# Finding the pressure that gives ZnS (zinc blende) a chosen volume per atom

For ZnS (zinc blende) I look for the pressure at which the volume per atom comes to 17.999 Å³, within 0.060 Å³, using PBEsol calculations in VASP 6.6.1. My calculations are limited to the following settings: 0, 1.5, 3 and 6 GPa.

Starting at 0 GPa, I find 19.237 Å³. The value so far is too high. Since pressure lowers the volume per atom, I move to 1.5 GPa, which gives 18.892 Å³. Drawing a straight line through the last two results, I expect the target near 5.4 GPa. I take the closest available setting, 6 GPa, and get 18.019 Å³. This is close enough. The answer is 6 GPa, where the value is 18.019 Å³.